Setting the mean nearest-neighbour distance of Sm3InN (Pm-3m) through the strain along [001] under uniaxial stress

At what strain along [001] under uniaxial stress does the mean nearest-neighbour distance of Sm3InN (Pm-3m) reach 2.6834 Å, to within 0.0002 Å? This is answered with a series of PET-OMat-S calculations in UPET 0.3.1. Runs are possible at -0.75, 0, +0.75 and +1.5 % and at no other setting.

A first calculation at 0 % returns 2.6830 Å. At this point the result is too low. It is known that stretching a crystal usually moves its atoms apart, so the search moves to +1.5 %, obtaining 2.6841 Å. The last two runs, joined by a straight line, point to about +0.55 %. Running at the nearest available setting, +0.75 %, gives 2.6835 Å. That is within the tolerance of the target value, and no further runs are needed.